The task is to find the strain along [001] under uniaxial stress at which LuYSi2O7 (C2) has a uniaxial stress of 1.68 GPa, within 0.20 GPa. The calculations are carried out with PBEsol in VASP. The runs are restricted to -1.6, -0.8, +0.8 and +1.6 %, and no other settings can be used.

Starting at -0.8 %, we obtain -0.99 GPa.

At this stage the value is too low. We know that more stretching needs more tensile stress, so we move to +0.8 % and obtain 1.01 GPa.

A linear estimate from the last two runs puts the target at about +1.34 %. The nearest setting we can use is +1.6 %, giving 2.05 GPa.

Neither +0.8 % nor +1.6 % gives a result within the tolerance, even though the target of 1.68 GPa lies between them and they are adjacent settings. The closest result is that of +1.6 %, namely 2.05 GPa, and a linear estimate places the target at about +1.32 %.